At which biaxial strain in the (001) plane does the strain normal to the plane of InP (zinc blende) come to 1.1 %, within 0.1 %? Calculations with Vashishta in LAMMPS answer this. Runs are possible at -1, -0.5, +0.5 and +1 % only.

A first run at -0.5 % returns 0.6 %. The current value is too low. It is known that a crystal that is stretched in a plane usually gets thinner across it. This points the search to -1 %, and the run there gives 1.1 %. This result is close enough to 1.1 %, and the search ends after two runs.